Finding the biaxial strain in the (001) plane that gives GeSnO4 (Cmmm) a chosen mean nearest-neighbour distance

At which biaxial strain in the (001) plane does the mean nearest-neighbour distance of GeSnO4 (Cmmm) come to 1.9071 Å, within 0.0010 Å? We answer this with rigid-ion Morse calculations in LAMMPS 22 Jul 2025. Only the following settings can be computed: -0.75, 0, +0.75 and +1.5 %.

A run at 0 % comes first. It returns 1.9142 Å. The value so far is too high. We know that stretching a crystal usually moves its atoms apart. The next setting is therefore −0.75 %. It gives 1.9073 Å. The target of 1.9071 Å is met within the tolerance. The search stops here.